The task is to find a pressure for B2PN (P-6m2). At that pressure, the density should be 2.10 g/cm³, within 0.01 g/cm³. Calculations with r2SCAN+D3(BJ) in VASP answer this. The settings at which a calculation may be performed are restricted to 0, 1, 2 and 3 GPa.

The first result is 2.23 g/cm³. It comes from the run at 2 GPa. So far the result was too high. It is known that pressure raises the density. That pointed to 1 GPa as the next setting. The run gave 2.17 g/cm³.

A linear estimate puts the target near -0.2 GPa. The nearest setting available is 0 GPa. There the result is 2.10 g/cm³. This is within the tolerance. The search ends here.